From 12 crystals with the rock-salt structure, a crystal is to be identified whose elastic constant C44 is 42.3 GPa, within 7.0 GPa. The elastic constant C44 is obtained one candidate at a time from WC calculations in GPAW 26.7.0.

The table below lists the volume per atom of each candidate, as obtained in earlier calculations.

| candidate | volume per atom (Å³) |
|---|---|
| CdO | 12.889 |
| ScN | 11.140 |
| GaN | 9.576 |
| BaO | 20.990 |
| PtSe | 17.863 |
| BaSe | 35.409 |
| PbSe | 28.309 |
| LaTe | 32.692 |
| BaS | 32.020 |
| TaC | 11.015 |
| LiBr | 20.044 |
| SrTe | 36.082 |

The choice is guided by earlier results for crystals with the rock-salt structure: where the volume per atom is larger, the elastic constant C44 mostly takes a smaller value.

The search begins with ScN. Its elastic constant C44 is calculated to be 172.3 GPa. The value is too high. Taking PbSe next, whose volume per atom is 28.309 Å³ and thus larger, gives 16.7 GPa. Since the value is too low, a candidate with a smaller volume per atom is chosen, namely BaO (20.990 Å³). The calculation gives 35.6 GPa. This crystal therefore satisfies the condition, and the search ends after three runs.